At what pressure does the mean nearest-neighbour distance of SiSnPb2Sb4 (I-4) come to 2.89 Å, within 0.01 Å? This is settled by calculations with VASP using HSE06. Because runs can be performed only at 0, 1.5, 3 and 4.5 GPa, the discussion that follows is confined to these settings.

The opening run is made at 0 GPa and returns 2.93 Å. The result so far was too high, and since pressure usually brings the atoms closer together, the next run used 1.5 GPa, which gave 2.91 Å.

Linear estimation from the two most recent results places the target near 3.0 GPa. The closest setting on offer is 3 GPa, where the result is 2.89 Å. This lies within the tolerance, and the search ended there.

Taken together, these calculations are summarized below in the order in which they were made.

```
pressure (GPa)  mean nearest-neighbour distance (Å)
0                                              2.93
1.5                                            2.91
3                                              2.89
```